### Which of the crystals of space group I-42m that contain tin had the mean nearest-neighbour distance we wanted

The question was which of 11 crystals of space group I-42m that contain tin had a mean nearest-neighbour distance of 2.69 Å, within 0.03 Å. We calculated the mean nearest-neighbour distance one candidate at a time, with r2SCAN in the unnamed plane-wave code.

This was the mean atomic mass we already knew for each candidate:

```
candidate   mean atomic mass (u)
ZnAg2SnS4                  66.01
ZnAu2SnSe4                111.74
GeSn3O8                    46.40
Ga4GeSn3                   88.46
Zr3SnO8                    43.36
CdAg2SnSe4                 95.34
Zr2TiSnO8                  39.75
Cu2HgSnS4                  71.83
CdAg2SnTe4                119.66
ZnGa2SnN4                  47.45
SrLi2SnS4                  43.56
```

The choice was guided by earlier results for crystals of space group I-42m that contain tin, where those with a higher mean atomic mass mostly also had a larger mean nearest-neighbour distance.

We started with ZnAg2SnS4, which gave 2.41 Å.

It was too low, so we went for a crystal with a higher mean atomic mass. That was Ga4GeSn3, at 88.46 u, and it came out at 2.69 Å.

That matched 2.69 Å, which made this the crystal we had been after.